We search for the strain along [010] under uniaxial stress that gives HfTi2MoC4 (C2/m) a density of 8.32 g/cm³ within 0.01 g/cm³. The density is calculated with PET-OMAD-S in UPET 0.3.1. Only the settings -2.4, -1.2, 0, +1.2 and +2.4 % are available for calculation.

The search starts at +1.2 %, which gives 8.22 g/cm³. The search has so far given a value that is too low. We used the fact that stretching a crystal usually lowers its density to choose the next setting. That setting is −1.2 %. The result is 8.32 g/cm³. The deviation from 8.32 g/cm³ is within the tolerance. In total, the search took two runs.